**Finding a suitable density among crystals that contain calcium**

We ask which of 10 crystals that contain calcium has a density of 10.6 g/cm³, within 0.1 g/cm³. The density is calculated with LDA in GPAW, one candidate at a time.

The following table gives the mean atomic mass, already available for all candidates.

```
candidate           mean atomic mass (u)
Sr2CaBiN (P4/mmm)                  87.66
Ca3PN (Pm-3m)                      33.04
Ca2CdPd2 (Immm)                    81.08
BaCaZr2O6 (P4/mmm)                 45.59
CaAlSiH (P3m1)                     24.04
SrCaMg4Sb4 (C2/m)                  71.20
Ca2AgPd2 (Immm)                    80.17
CaTl3 (Cu3Au type)                163.30
Ca2Bi (I4/mmm)                     96.38
CaSnH4 (P-6m2)                     27.14
```

Among crystals that contain calcium, a higher mean atomic mass has mostly gone together with a higher density in earlier results, and the search makes use of this. For Ca3PN, the first candidate, the calculated density is 2.8 g/cm³. This is too low, so a crystal with a higher mean atomic mass is chosen next: CaTl3, with a mean atomic mass of 163.30 u. It gives 10.6 g/cm³. With CaTl3 at 10.6 g/cm³, the target is met.